### Among crystals that contain copper, a crystal with the right maximum zone-centre phonon frequency without LO shift

Among 11 crystals that contain copper, the search looks for one whose maximum zone-centre phonon frequency without LO shift comes to 182.27 cm⁻¹, give or take 10.00 cm⁻¹, calculating candidates one by one with LDA in GPAW 26.7.0. For every candidate, the mean atomic mass is known in advance and given in the following table.

```
candidate              mean atomic mass (u)
CuBTe2 (I-42d)                           82
CuAgSn (I4/mmm)                          97
YCu5 (P6/mmm)                            68
Al2NiCu (P-6m2)                          44
GaCuTeSe (I2_12_12_1)                    85
Al2CuRh (P4/mmm)                         55
Al2CuIr (P4/mmm)                         77
Al2CuRu (P4/mmm)                         55
MgCuSn (half-Heusler)                    69
CuO (P4_2/mmc)                           40
MgZnCu2 (Heusler)                        54
```

In earlier calculations on crystals that contain copper, a higher mean atomic mass has mostly been accompanied by a lower maximum zone-centre phonon frequency without LO shift, which gives the search a sensible direction.

The search starts with Al2NiCu, which gives 360.06 cm⁻¹.

Since the value is above the target, the search moves to a crystal with a higher mean atomic mass, namely MgCuSn (69 u), which gives 237.89 cm⁻¹.

Drawing a straight line through the two latest results suggests a mean atomic mass of roughly 80 u. The nearest remaining candidate is CuBTe2, at 82 u, which yields 545.20 cm⁻¹.

The result for CuBTe2 does not follow the rule of thumb and ends up further from the target. Clearly the mean atomic mass is not everything, and the search proceeds. Being too high, the result points towards a higher mean atomic mass, so CuAgSn is tried next. Its mean atomic mass is 97 u, and it yields 188.91 cm⁻¹.

That falls inside the tolerance, so this is the crystal the search set out to find.